Which pressure gives ReMoTe4 (P-6m2) a density of 8.81 g/cm³, within 0.05 g/cm³? Runs with r2SCAN+rVV10 in VASP settle it. No setting other than 0, 2, 4 and 6 GPa can be run.

At 4 GPa, the first result is 9.17 g/cm³. The current result is too high. Because pressure raises the density, the step goes to 0 GPa. It gives 8.40 g/cm³. A straight line through the last two results points to roughly 2.1 GPa. We take 2 GPa, the nearest setting available, and get 8.84 g/cm³. The result is close enough to 8.81 g/cm³, and the search ends here.